We seek the biaxial strain in the (0001) plane for which the calculated strain normal to the plane of Al2PN (R3m) equals 0.97 % within 0.20 %. All runs use PBEsol in VASP 6.6.1. Only the settings -2.4, -1.2, +1.2 and +2.4 % can be computed.

Starting at +1.2 %, the calculation gives -0.65 %. The current value is too low, and a crystal that is stretched in a plane usually gets thinner across it. Accordingly, -2.4 % is chosen next. It gives 1.36 %.

A straight line through the last two runs reaches the target at about -1.7 %. The nearest available setting is -1.2 %, which gives 0.61 %. Thus no setting qualifies. The target of 0.97 % is bracketed by -2.4 % and -1.2 %, adjacent in the list of settings, and both fall outside the tolerance. Closest: -1.2 %, with 0.61 %. Linear interpolation between the two results: about -1.8 %.